# Finding the biaxial strain in the (100) plane that gives TaO2F (P4_2/mmc) a target volume per atom

At what biaxial strain in the (100) plane does the volume per atom of TaO2F (P4_2/mmc) reach 14.229 Å³, to within 0.040 Å³? This is answered with a series of LDA calculations in SIESTA. No intermediate settings are available, as runs are limited to -2.4, -1.6, -0.8 and 0 %.

A first calculation at 0 % returns 14.527 Å³. Because stretching a crystal usually gives it more volume and the current value is too high, the workflow selects -1.6 % as the next setting. It returns 14.093 Å³. A linear estimate from the last two results puts the target at roughly -1.10 %, so the next run is at -0.8 %. It gives 14.309 Å³. The workflow reports no suitable setting. The target, 14.229 Å³, falls between the results of the adjacent settings -1.6 % and -0.8 %, and neither is within the tolerance. -0.8 % is the closer, giving 14.309 Å³. A linear estimate puts the crossing at about -1.10 %.